Among 14 crystals that contain tin, a crystal with an elastic constant C44 of 62.99 GPa (tolerance 2.00 GPa) was sought. Each candidate was calculated in turn with LDA in CP2K. Earlier calculations had given the following values of formation energy for the candidates.

| candidate | structure | formation energy (eV/atom) |
|---|---|---|
| Sn5C3 | P-43m | 1.0220 |
| SnSb2Te2Se2 | R3m | -0.2093 |
| GeSnTeSe | P4/mmm | -0.1817 |
| TiSnSe4 | P-3m1 | -0.7057 |
| SiSn | wurtzite | 0.1518 |
| SiSnS4 | P-4m2 | -0.5030 |
| Si3Ge2Sn | P3m1 | 0.0868 |
| Si5Sn | I-4m2 | 0.0881 |
| GeSnSe2 | P4/mmm | -0.2626 |
| MgSnN2 | R3m | -0.4732 |
| RbKSn2O3 | R-3m | -1.5522 |
| Si7Sn3 | R3m | 0.1384 |
| CdSn3S4 | Pm-3m | -0.4982 |
| Ge2SnTe2Se | P3m1 | -0.1515 |

Earlier results for crystals that contain tin showed that those with a higher formation energy mostly had a higher elastic constant C44. This trend was used to choose the next candidate.

A first calculation for MgSnN2 returned 51.82 GPa. Too low. The next candidate, GeSnTeSe, had a higher formation energy (-0.1817 eV/atom) and gave 21.29 GPa. Against expectation from the formation energy, the result for GeSnTeSe moved away from the target. The search was continued. Since the value fell short of the target, Sn5C3 was chosen for its higher formation energy of 1.0220 eV/atom. The result was 63.00 GPa. This crystal fulfilled the target, 62.99 GPa, and the search ended after three runs.